Using GPAW 26.7.0 and LDA, the minimum direct gap is calculated for candidates from a set of 12 crystals that contain oxygen, one at a time, until a value within 0.10 eV of 1.09 eV is found. The formation energy of each candidate, known from earlier calculations, is listed below.

```
candidate,structure,formation energy (eV/atom)
YTaO4,I-4m2,-3.55
TaAlSiGeO8,I-4m2,-2.80
BaSrHf2O6,P4/mmm,-3.70
Lu2Ge2O5,P-3m1,-2.39
AlAuO2,R-3m,-2.16
ZrHf3O8,P-43m,-3.86
GaWBiO6,P312,-2.14
BaSrTe2O6,Pm,-2.24
Al2O3,R-3c,-3.40
MgO,wurtzite,-2.92
WMo2TeO12,Imm2,-2.04
La2O3,P-3m1,-3.72
```

Selection rule, valid for crystals that contain oxygen: a higher formation energy mostly indicates a smaller minimum direct gap, according to earlier results.

The first candidate is YTaO4. Its minimum direct gap is 3.05 eV. The value is too high. TaAlSiGeO8, with its higher formation energy of -2.80 eV/atom, is calculated next and yields 4.07 eV. The result for TaAlSiGeO8 moved away from the target, contrary to the rule of thumb. Formation energy therefore does not determine the outcome alone. The search continues. Since the value exceeds the target, the search moves to a higher formation energy. GaWBiO6, at -2.14 eV/atom, gives 1.53 eV. To lower the result, WMo2TeO12 is chosen, whose formation energy is higher (-2.04 eV/atom). Its value is 1.12 eV. This crystal meets the criterion, which concludes the search.